To find which of 11 crystals of three elements reaches a band gap of 2.4 eV within 0.3 eV, candidates are calculated in turn with DD-r2SCANH in VASP. The geometries of the crystals come from an earlier relaxation with PBEsol. The mean atomic mass is already known for each candidate and is listed in the following table.

| candidate | mean atomic mass (u) |
|---|---|
| RbMnSb (P4/nmm) | 87 |
| NaHS (Pmc2_1) | 19 |
| LiMgAs (half-Heusler) | 35 |
| NbGaF8 (Cmmm) | 31 |
| Li3NbO4 (I-42m) | 22 |
| NbAlF8 (Amm2) | 27 |
| ZnCd3Te4 (P-43m) | 114 |
| Al3SbP2 (Imm2) | 44 |
| LiHS (Pmc2_1) | 13 |
| B3SbP2 (Imm2) | 36 |
| CsMnSb (P4/nmm) | 103 |

Previous work on crystals of three elements indicates that a higher mean atomic mass usually accompanies a smaller band gap. This relation helps decide which candidate to try next. The search starts with CsMnSb. Its calculated band gap is 1.4 eV. To raise the value toward the target, we move to a lower mean atomic mass with Al3SbP2, whose mean atomic mass is 44 u. Its result is 1.4 eV. The result lies below the target, so the next choice is LiMgAs, with a lower mean atomic mass of 35 u. This gives 2.3 eV. That value is close enough to the target of 2.4 eV, so this crystal is the one sought.